Using PBE in CP2K 2026.2, we compute the band gap of 15 crystals of space group Pmm2 that contain oxygen one by one until a candidate reaches 1.565 eV within 0.100 eV.

Earlier calculations give the following values of formation energy for the candidates.

```
candidate   formation energy (eV/atom)
LiAlPb2O6                      -1.3026
Sr2HfPbO6                      -2.4827
Ta2O5                          -2.8731
MoTeO6                         -1.1004
VWO5                           -2.2126
SrTiSeO2                       -2.3783
TiTaPb2O6                      -2.1985
Sr2NbSbO6                      -2.3215
ZrTi2Pb3O9                     -2.3329
Ba2HgGeO5                      -1.6520
Hf3TiO8                        -3.3922
Zr2HfSiO8                      -2.9584
HfSi3O8                        -2.6496
TiGe2SnO6                      -1.6255
SrCaHf2O6                      -3.3689
```

The choice of candidates follows a trend seen in earlier results for crystals of space group Pmm2 that contain oxygen. In these, a higher formation energy usually comes with a smaller band gap. The first candidate is MoTeO6, whose band gap comes out at 0.000 eV. This is too low, so we turn to a crystal with a lower formation energy: TiTaPb2O6, with a formation energy of -2.1985 eV/atom, gives 0.000 eV. A lower formation energy should raise the result, so we calculate Zr2HfSiO8, with -2.9584 eV/atom, and find 1.591 eV. The crystal thus meets the target of 1.565 eV, and no further candidate is needed.